At which pressure does the mean nearest-neighbour distance of MgNi3C (Pm-3m) reach 2.0226 Å? We allow a tolerance of 0.0020 Å and find the answer with PET-OMAD-S calculations in UPET 0.3.1. Only the following settings are open to us for calculations: 0, 3, 6 and 12 GPa. Any answer must come from one of these.

As a starting point we choose 3 GPa, and the calculation gives 2.0315 Å. The value so far is too high. We know that pressure usually brings the atoms closer together, so the next setting should lie on the side this points to. We try 12 GPa, which gives 2.0038 Å. The last two runs define a straight line, and that line reaches the target near 5.9 GPa. The closest setting on offer is 6 GPa. It gives 2.0217 Å. Because this is within the tolerance, the search is finished after three runs.